# Screening crystals of space group R-3 for a target maximum atomic spin moment

Among 11 crystals of space group R-3, one with a maximum atomic spin moment of 1.83 μB, within 0.08 μB, was sought. Candidates were calculated one after another with rVV10, using the unnamed code.

Values of mean nearest-neighbour distance from earlier calculations were available for all candidates and are given below.

| candidate | mean nearest-neighbour distance (Å) |
|---|---|
| Li2ReCl6 | 2.4079 |
| FeBr3 | 2.4806 |
| CrSiTe3 | 2.5597 |
| La2MnCdO6 | 2.0567 |
| Ag2ReCl6 | 2.4355 |
| VCl3 | 2.3932 |
| MnGeTe3 | 2.6637 |
| Na2ReCl6 | 2.4738 |
| CrI3 | 2.7535 |
| La2MgMnO6 | 2.0393 |
| Au2ReCl6 | 2.4229 |

The choice of candidates followed earlier results for crystals of space group R-3, in which a larger mean nearest-neighbour distance mostly came with a larger maximum atomic spin moment. The first candidate was VCl3, whose maximum atomic spin moment came out as 1.65 μB. The value lay below the target, so Ag2ReCl6, with a larger mean nearest-neighbour distance (2.4355 Å), followed. It gave 1.74 μB. Too low. The search moved to a larger mean nearest-neighbour distance and chose Na2ReCl6, at 2.4738 Å, which gave 1.79 μB. As this crystal met the target of 1.83 μB, it was taken as the result of the search.